The task is to find which of 11 crystals of space group C2/m has a formation energy of -2.02 eV/atom, within 0.07 eV/atom. We shall calculate the formation energy with AM05 in SIESTA 5.4.2, taking one candidate after another.

Earlier calculations give the volume per atom for every candidate, as shown here.

| candidate | volume per atom (Å³) |
|---|---|
| TiTlPSe5 | 28.810 |
| Li3Zn2SbO6 | 9.834 |
| Na3In2Cl5 | 26.773 |
| Ta2W3 | 16.338 |
| ZrTi5N6 | 9.786 |
| Hf5P5O2 | 16.077 |
| InAgSb2 | 24.676 |
| InCu2 | 14.657 |
| Zn4Te2SeS | 19.627 |
| ZrNbN2 | 11.113 |
| Zr8SiCN6 | 12.833 |

A helpful pattern from earlier results on crystals of space group C2/m is that a larger volume per atom usually comes with a higher formation energy. We follow it when choosing.

We start with Na3In2Cl5, whose formation energy comes out as -1.46 eV/atom. The result is above the target, so the next candidate should have a smaller volume per atom. We choose InAgSb2, with 24.676 Å³, and get 0.14 eV/atom. The result for InAgSb2 has moved away from the target, against the rule of thumb, so volume per atom is not all that counts. We carry on with the search. Since the value is too high, we look for a smaller volume per atom. ZrTi5N6 has 9.786 Å³, and its result is -2.03 eV/atom. This is close enough, so this crystal is our answer after three runs.